**What biaxial strain in the (010) plane gives ZrCu (Cm) the in-plane stress we are after**

Calculations with PBEsol, run in VASP, are used to find the biaxial strain in the (010) plane that brings the in-plane stress of ZrCu (Cm) to 1.8 GPa, allowing 0.4 GPa either way. Any answer has to come from a short list, since runs are available at -2, -1, +1 and +2 % and nowhere in between.

A first calculation at −2 % comes out at −4.0 GPa. So far the value is too low. Since more stretching needs more tensile stress, the next setting to try is +1 %, which gives 1.7 GPa. This falls within the tolerance of the target, and the search ends after two runs.